We seek, among 15 crystals of space group P2, a crystal with a band gap of 2.24 eV. A deviation of 0.10 eV is accepted. Each candidate is calculated separately with PBEsol, using VASP.

Each candidate is listed with its mean atomic mass, which is known beforehand.

| candidate | mean atomic mass (u) |
|---|---|
| Mg3ZnBe2Cd2S8 | 39.9 |
| HfTi3O8 | 37.5 |
| HfSiGeSnS8 | 54.5 |
| ScTa2AlO8 | 46.8 |
| HfSiGeSnO8 | 43.8 |
| ZrTaNbSi6 | 59.3 |
| LuTa2InO8 | 65.0 |
| ZrTaMoSi6 | 59.6 |
| ZnHgS2 | 82.5 |
| GaSn2 | 102.4 |
| CrMoBi4 | 164.0 |
| HfSiGeSnSe8 | 85.8 |
| ZrGePbO6 | 51.9 |
| MgCdMo2O8 | 38.1 |
| HfTiSi2Ge2 | 71.3 |

Earlier results for crystals of space group P2 show a pattern. Those with a higher mean atomic mass mostly have a smaller band gap. This guides the choice of candidates. First, ScTa2AlO8 is calculated. Its band gap is 3.52 eV. This is too high. The next candidate should have a higher mean atomic mass. We take HfTiSi2Ge2, with a mean atomic mass of 71.3 u. It gives 0.00 eV. On a linear estimate, the target corresponds to a mean atomic mass of about 55.7 u. The nearest remaining candidate is HfSiGeSnS8, with a mean atomic mass of 54.5 u. It yields 0.00 eV. The value is too low. A lower mean atomic mass is called for, so ZrGePbO6 comes next (51.9 u). The result is 2.20 eV. The search is complete after four runs. This is the crystal sought.